The elastic constant C33 of crystals of space group R3 that contain molybdenum and the search for a target value

This section asks which of 9 crystals of space group R3 that contain molybdenum reaches an elastic constant C33 of 274.36 GPa, to within 20.00 GPa. Candidates are calculated one by one with MACE-MPA-0 in MACE.

Earlier calculations give the formation energy of every candidate. These values are collected in the table below.

| candidate | formation energy (eV/atom) |
|---|---|
| Fe3MoGe4 | -0.0677 |
| TaWMoN3 | -0.5340 |
| Co3MoGe4 | -0.1494 |
| Mn3MoGe4 | -0.1621 |
| WMoN2 | -0.3036 |
| Ti3MoGe4 | -0.4375 |
| Cr3MoSi4 | -0.3152 |
| Nb3AlCuMo3 | -0.0981 |
| Nb3CoAgMo3 | 0.1422 |

Earlier results for crystals of space group R3 that contain molybdenum point to a relation between formation energy and elastic constant C33. A higher formation energy mostly comes with a lower elastic constant C33. The search is guided by this relation.

The search starts with Nb3CoAgMo3, which gives 241.76 GPa.

Being below the target, this calls for a candidate with a lower formation energy. Fe3MoGe4, at -0.0677 eV/atom, gives 196.24 GPa.

With Fe3MoGe4, the search moved away from the target despite the rule of thumb. The formation energy is only part of the picture. Since the result is too low, Co3MoGe4 is chosen next for its lower formation energy of -0.1494 eV/atom. It yields 299.83 GPa.

Line through the last two results: formation energy ≈ -0.1293 eV/atom. Nearest candidate left is Nb3AlCuMo3 at -0.0981 eV/atom. It gives 260.67 GPa.

With 260.67 GPa, Nb3AlCuMo3 lies within the tolerance. This took four runs.